For BaSrZr2O6 (P4/mmm), we look for the biaxial strain in the (001) plane that gives a mean nearest-neighbour distance of 2.2784 Å, to within 0.0010 Å. Each run is a rigid-ion Morse calculation in LAMMPS 22 Jul 2025. The choice is restricted to 0, +1.2, +2.4 and +3.6 %, since these are the only settings at which a run can be made.

We begin at 0 % and obtain 2.2601 Å.

So far the value is too low. Physics gives a clear hint here: stretching a crystal usually moves its atoms apart. Following that hint, we move to +2.4 % and obtain 2.2787 Å.

The search is finished, since this value is close enough to 2.2784 Å. It took two runs.